We search 9 crystals that contain tungsten for a formation energy of −0.6864 eV/atom. The tolerance is 0.0700 eV/atom. Candidates are calculated one after the other with r2SCAN+D3(BJ) in the unnamed plane-wave code. Known values of volume per atom from earlier calculations:

<table>
<tr><th>candidate</th><th>volume per atom (Å³)</th></tr>
<tr><td>NaWO3 (cubic perovskite)</td><td>11.58</td></tr>
<tr><td>W2SeS3 (P3m1)</td><td>18.56</td></tr>
<tr><td>LiWO3 (cubic perovskite)</td><td>11.46</td></tr>
<tr><td>WMoTe4 (Cm)</td><td>25.65</td></tr>
<tr><td>NbW3Te4S4 (Pm)</td><td>22.54</td></tr>
<tr><td>WMoSeS3 (Pm)</td><td>18.56</td></tr>
<tr><td>ReW2MoS8 (P3m1)</td><td>17.89</td></tr>
<tr><td>NbW3Se8 (Pmm2)</td><td>20.81</td></tr>
<tr><td>ZrWS4 (P-3m1)</td><td>20.05</td></tr>
</table>

For crystals that contain tungsten, volume per atom and formation energy mostly rise together in earlier results. A larger volume per atom therefore suggests a higher formation energy. The search begins with LiWO3, which gives −2.2068 eV/atom. Since this is too low, a crystal with a larger volume per atom is taken next: NbW3Se8, with a volume per atom of 20.81 Å³, which gives −0.7016 eV/atom. It meets the target within the tolerance. The search ends after two runs.